At what pressure does the Young's modulus of C (diamond) reach 1179 GPa, to within 3 GPa? We answer this with calculations using PBEsol in VASP 6.6.1. We can carry out runs at 0, 4, 8 and 12 GPa and at no other settings.

At 0 GPa, the starting point, the result is 1136 GPa.
An extreme setting was used first, and it produced a value below what we want. The search can only go one way from there. The next run, with 4 GPa, gives 1159 GPa.
A linear estimate from the last two runs puts the target near 7.5 GPa. The nearest setting we can use is 8 GPa, and it gives 1181 GPa.
This meets the tolerance, and no further runs are needed.